### The longitudinal speed of sound of crystals of space group Cm and a search for a target value

Among 8 crystals of space group Cm, I look for one with a longitudinal speed of sound of 6.68 km/s, allowing 0.20 km/s either way. Each candidate is calculated separately with PBEsol in VASP. From earlier calculations I already know the volume per atom of each candidate:

```json
[
  {"candidate": "YScC3N6", "volume per atom (Å³)": 11.609},
  {"candidate": "CsPTeH2O3", "volume per atom (Å³)": 18.910},
  {"candidate": "NbAl2SbO8", "volume per atom (Å³)": 11.817},
  {"candidate": "Cd4TeSe3", "volume per atom (Å³)": 29.677},
  {"candidate": "Ga5InSb3As3", "volume per atom (Å³)": 26.436},
  {"candidate": "Li2HgSiTe3S", "volume per atom (Å³)": 26.997},
  {"candidate": "Cd4Te3Se", "volume per atom (Å³)": 32.674},
  {"candidate": "AlGa2B3N6", "volume per atom (Å³)": 8.429}
]
```

Earlier results on crystals of space group Cm link a larger volume per atom to a lower longitudinal speed of sound in most cases, and I rely on that when picking candidates.

I begin the search with AlGa2B3N6 and obtain a longitudinal speed of sound of 9.65 km/s. To bring the value down, I go to a crystal with a larger volume per atom: CsPTeH2O3 (18.910 Å³). It gives 3.00 km/s. A straight line through the last two results puts the target at a volume per atom of about 13.110 Å³. Of the crystals left, NbAl2SbO8 comes nearest, with 11.817 Å³, and it gives 7.79 km/s. The search ends without a match. The rule that guided it, together with the results so far, places the wanted volume per atom between 11.817 Å³ and 18.910 Å³, and I have no untried candidate in that interval. Of the crystals I computed, NbAl2SbO8 came closest at 7.79 km/s.